For ZrHfO4 (Cmmm), we look for the biaxial strain in the (001) plane at which the density comes to 7.038 g/cm³ within 0.007 g/cm³. All runs use PBE and are done in CP2K. Runs can be done at 0, +0.5, +1 and +1.5 %, but not at any setting in between or beyond.

At +1 %, the first result is 7.088 g/cm³.

Physics helps here: stretching a crystal usually lowers its density. As the current value is too high, we move to +1.5 %. The result is 7.039 g/cm³.

That falls close enough to 7.038 g/cm³, and the search is done.